The question: which of 10 crystals that contain carbon has a density of 11.84 g/cm³, within 0.30 g/cm³? We calculate the density with PBE in VASP, one candidate at a time. For each candidate we already know the mean atomic mass, shown in the table below.

| candidate | mean atomic mass (u) |
|---|---|
| WC3O8 (C2) | 28.99 |
| Ta4C5 (I4/m) | 87.09 |
| YB5C (P4mm) | 22.14 |
| WSi2C3 (P3m1) | 46.01 |
| Nb2CN (R-3m) | 52.96 |
| Si5Ge2C3 (P3m1) | 32.17 |
| Si6Ge5C (Cm) | 45.31 |
| ZrTa2WC4 (Cmmm) | 85.63 |
| Si5Ge4C (I-4m2) | 44.30 |
| NbSi7C8 (P3m1) | 24.10 |

Earlier results give a guide for crystals that contain carbon: when the mean atomic mass is higher, the density is mostly higher as well. The first candidate, Si6Ge5C, comes out at 3.82 g/cm³. Below the target, so we choose Ta4C5, whose mean atomic mass of 87.09 u is higher, and obtain 11.92 g/cm³. That is within the tolerance, so the search is over.